The aim of this search is a maximum zone-centre phonon frequency without LO shift of 558 cm⁻¹ within 20 cm⁻¹ among 11 crystals that contain tin. The maximum zone-centre phonon frequency without LO shift of each candidate was calculated individually with PBEsol in the unnamed code.

Each candidate's volume per atom was already available from earlier calculations. I list them here.

```
candidate          volume per atom (Å³)
Si7SnC8 (Pm)                       11.0
CuAu5Sn6 (P-3m1)                   21.8
Zn2Sn3O5 (I4/mmm)                  15.3
MoSn2 (I4/mmm)                     19.1
SiGeSnN4 (Cm)                      10.4
ZnSnO3 (R-3)                       11.4
Mg2SnSe3 (Immm)                    22.6
In2Sn3O6 (I4/mmm)                  15.4
Au2PdSn3 (P-3m1)                   21.4
V6GeSn (Pm-3)                      13.9
La2Al3Sn (Pmm2)                    25.2
```

In earlier results for crystals that contain tin, the ones whose volume per atom is larger mostly have a maximum zone-centre phonon frequency without LO shift that is lower. This trend, which I apply only within crystals that contain tin, guided the choice.

For the first candidate, Si7SnC8, the calculation gives 909 cm⁻¹. Because this is too high, I picked MoSn2 next, with a larger volume per atom (19.1 Å³). The calculation yields 217 cm⁻¹. Linearly, the last two results suggest a volume per atom of roughly 15.1 Å³. The nearest remaining candidate, Zn2Sn3O5 (15.3 Å³), gives 558 cm⁻¹. The search therefore ends here, with this crystal as the one sought.